The question was at which biaxial strain in the (001) plane the density of Zr2NiPtSi4 (Cmc2_1) reached 7.100 g/cm³, within 0.009 g/cm³. I answered it with calculations using r2SCAN in VASP 6.6.1. Only the settings 0, +0.75, +1.5 and +2.25 % were available for runs, so I could not check anything in between.

Starting at +2.25 %, I got 7.040 g/cm³.

Since stretching a crystal usually lowers its density and the current value was too low, the next run went to +0.75 %. That run gave 7.158 g/cm³.

From a linear estimate based on the last two runs, the target lay at about +1.49 %. I used +1.5 %, the nearest setting available, and got 7.099 g/cm³.

The result was within the tolerance, which ended the search after three runs.